# Finding the biaxial strain in the (11-20) plane that gives WO3 (P6/mmm) a set volume per atom

The biaxial strain in the (11-20) plane is sought at which the volume per atom of WO3 (P6/mmm) comes to 14.636 Å³ (tolerance 0.060 Å³). Method: PET-MAD-S 1.6 in UPET 0.3.1. The search is restricted to the settings -2.4, -1.2, 0, +1.2 and +2.4 %.

The run at 0 % comes out at 14.909 Å³.
The value is too high. Since stretching a crystal usually gives it more volume, the next setting is -2.4 %, which gives 14.319 Å³.
A straight line through the last two runs reaches the target near -1.1 %. The nearest available setting, -1.2 %, gives 14.610 Å³.
The result is close enough to 14.636 Å³, so the search is complete after three runs.